Which of 11 crystals that contain zinc had a mean nearest-neighbour distance of 2.77 Å, within 0.03 Å? To find out, we calculated the mean nearest-neighbour distance of one candidate at a time, using PBE+D3(BJ) in VASP 6.6.1. For every candidate, the mean atomic mass was known in advance. It is given in the table below.

\begin{tabular}{lrr}
\hline
candidate & structure & mean atomic mass (u) \\
\hline
ZnAlCd & P4mm & 68 \\
ZnSe & NiAs type & 72 \\
ZnS & rock salt & 49 \\
ZnSiCS & R3m & 34 \\
ZnPbTe2 & P-6m2 & 132 \\
ZnCl2 & Pna2\_1 & 45 \\
CaZnSn2O4 & I4mm & 51 \\
ZnGeS3 & R3m & 47 \\
ZnS3N & C2/m & 35 \\
ZnHgCl4 & P-4m2 & 68 \\
ZnPS3 & C2/m & 39 \\
\hline
\end{tabular}

Among crystals that contain zinc, a higher mean atomic mass had mostly gone together with a larger mean nearest-neighbour distance in earlier results. This pattern helped us decide which candidate to try.

We began with ZnHgCl4 and obtained a mean nearest-neighbour distance of 2.42 Å.

The result was below the target. We therefore picked ZnSe, with a higher mean atomic mass of 72 u, and got 2.65 Å.

Too low. We moved to a crystal with a higher mean atomic mass and chose ZnPbTe2, at 132 u. Its result was 2.79 Å.

Its result fell within the tolerance of the target, and we ended the search after three runs.